Target refractive index search in crystals of three elements

Goal: among 9 crystals of three elements, find one with a refractive index of 2.57 within 0.02. Each candidate is calculated in turn with PBE using Quantum ESPRESSO. Before the calculations, each structure was relaxed with PBEsol.

From earlier calculations, each candidate has a known band gap:

```
candidate                  band gap (eV)
SrTiO3 (P4mm)                      1.932
CaTiO3 (Amm2)                      2.305
Al3BN4 (P-43m)                     3.369
SrNb2O6 (P4/mmm)                   1.568
RbCdF3 (cubic perovskite)          3.149
Si2GeN4 (spinel)                   3.225
TaAgO3 (R-3c)                      1.853
K2TiCl6 (Fm-3m)                    2.102
CdAs2O6 (P-31m)                    2.221
```

For crystals of three elements, a larger band gap has mostly gone with a lower refractive index in earlier results. The choice is guided by that. Starting with Al3BN4 gives 2.20. Too low. Turning to a smaller band gap, the next candidate is CaTiO3 (2.305 eV), which gives 2.38. That is too low, so a crystal with a smaller band gap is next: SrTiO3, whose band gap is 1.932 eV. It gives 2.46. Since the result falls short of the target, TaAgO3 follows, with a smaller band gap of 1.853 eV, and yields 2.58. This is the crystal that was looked for. It meets 2.57, and the search needed four runs.